For 8 crystals that contain silicon, the task is to find one whose band gap equals 2.01 eV within 0.03 eV, by calculating the band gap of single candidates in GPAW with PBE0@PBE. All structures were relaxed beforehand with PBE+D3(BJ), and these geometries were kept for the present calculations.

The candidates and their previously known mean atomic masses are as follows.

```
candidate  structure  mean atomic mass (u)
SiSnS4          P2/m                  45.8
GeSiC2         P-6m2                  31.2
SiSeS           P3m1                  46.4
SiPbP2          P3m1                  74.3
SiPbN2          P3m1                  65.8
SiC3            Pmm2                  16.0
SiGe5P6           Cm                  48.1
SiGeP2            Cm                  40.7
```

Earlier results for crystals that contain silicon show that those with a higher mean atomic mass mostly have a smaller band gap. This is used to guide the choice of candidates.

A first calculation for GeSiC2 gave a band gap of 2.74 eV. To bring the value down, the search moved to a higher mean atomic mass: SiPbN2, with 65.8 u, gave 2.00 eV. This is within the tolerance of the target, so this crystal is the one sought, and the search was ended after two runs.